The task here is to find the biaxial strain in its plane that brings the ionisation energy of GaS (single layer) to 5.93 eV, with a tolerance of 0.01 eV. The answer comes from calculations with PBE using CP2K 2026.2. Calculations are available only at the following settings: 0, +1.2, +2.4 and +3.6 %.

The first run, at 0 %, gives 6.11 eV. Since the first run already sat at one end of the range of settings and its value was too high, the remaining candidates all lie on one side of it. Of these, +2.4 % comes next, and it gives 5.98 eV. A straight line through the last two runs reaches the target at about +3.3 %. The nearest available setting is +3.6 %, which gives 5.93 eV. With this, the target of 5.93 eV is met within the tolerance, and the search is complete.